Target: a formation energy of -0.1905 eV/atom, within 0.0300 eV/atom. Candidates: 11 crystals of space group I4/mmm that contain zinc. Method: r2SCAN in GPAW, one candidate per run. The mean atomic mass is known for every candidate. It is listed below.

| candidate | mean atomic mass (u) |
|---|---|
| Sr2ZnAs2 | 78.1 |
| Sr2ZnN2 | 53.7 |
| ZrZn3 | 71.8 |
| Ca2ZnN2 | 34.7 |
| Zn2CdO3 | 48.5 |
| ZnCdSn6Te8 | 119.4 |
| ZnPb2Te3 | 143.8 |
| Ca2ZnAs2 | 59.1 |
| HfZn3 | 93.7 |
| ZnPb2TeSe2 | 127.6 |
| SrZn2Ge2 | 72.7 |

This trend holds for crystals of space group I4/mmm that contain zinc in earlier results: a higher mean atomic mass mostly means a higher formation energy. It guides the next choice. A first calculation, for Ca2ZnN2, gives -0.8502 eV/atom. Since the value is too low, we try HfZn3. Its mean atomic mass of 93.7 u is higher. The result is -0.1713 eV/atom. This is the crystal sought. In total, two runs were made.